This section determines the biaxial strain in the (0001) plane for which InBP2 (R3m) attains a density of 4.404 g/cm³, to within 0.010 g/cm³, using LDA calculations in CP2K. Runs can be carried out only at -2, -1, 0, +1 and +2 %, so the answer has to be found among these settings.

The first calculation, at 0 %, gives 4.436 g/cm³. Stretching a crystal usually lowers its density, as is known from physics. With the current value too high, this fixes the side on which the next setting lies, and +2 % was therefore run. Its result was 4.303 g/cm³.

Since the results at 0 % and +2 % bracket the target, a setting between them, +1 %, is tried next and gives 4.369 g/cm³. The target of 4.404 g/cm³ lies between the results for 0 % and +1 %, which are neighbouring settings, yet neither result falls within the tolerance. The closest is 0 %, with 4.436 g/cm³. A straight line between the two results reaches the target at about +0.5 %.